Searching crystals with the fcc structure for a wanted transverse speed of sound

Which of 15 crystals with the fcc structure has a transverse speed of sound of 4.01 km/s, within 0.10 km/s? We calculate the transverse speed of sound for one candidate at a time. Each run uses PBEsol in Quantum ESPRESSO. For each candidate, the mean nearest-neighbour distance is already known from previous calculations. The table collects them.

| candidate | mean nearest-neighbour distance (Å) |
|---|---|
| Ir | 2.7084 |
| Ni | 2.4479 |
| Mn | 2.4460 |
| Co | 2.4511 |
| Cu | 2.5180 |
| Ti | 2.8683 |
| Be | 2.2242 |
| Re | 2.7437 |
| Ag | 2.8683 |
| Sc | 3.2174 |
| Au | 2.8834 |
| Rh | 2.6748 |
| Fe | 2.4088 |
| Zr | 3.1564 |
| Ca | 3.8561 |

Earlier data on crystals with the fcc structure help here. In these, the transverse speed of sound is mostly lower where the mean nearest-neighbour distance is larger. This tells us which candidate to try. The first candidate is Ni. Its transverse speed of sound comes out as 3.42 km/s. The result is below the target. The next candidate should have a smaller mean nearest-neighbour distance. We take Be, whose mean nearest-neighbour distance is 2.2242 Å. It gives 7.71 km/s. The last two results give a linear estimate. The target should lie at a mean nearest-neighbour distance of about 2.4171 Å. Among those left, Fe is closest at 2.4088 Å. It yields 4.54 km/s. Draw a straight line through the last two points. It meets the target at a mean nearest-neighbour distance of about 2.4397 Å. We take Mn, with 2.4460 Å, which gives 4.02 km/s. The result is close enough to the target. This crystal is the answer.